**K2Ba3Sr3 (R3m): finding the share of Sr replaced by Ca that gives the wanted density**

I wanted the share of Sr replaced by Ca at which K2Ba3Sr3 (R3m) has a density of 2.418 g/cm³, to within 0.010 g/cm³. To find it, I ran PBE in CP2K 2026.2. The only settings available for runs are 0, 33.3, 66.7 and 100 %.

First run: 66.7 %, result 2.331 g/cm³. Since the result is too low and I could not yet tell which way to move, I tried 100 %: 2.247 g/cm³. A straight line through the last two runs reaches the target at about 32 %. The nearest setting available is 33.3 %, which gives 2.422 g/cm³. This meets the target of 2.418 g/cm³ within the tolerance, and I stopped after three runs.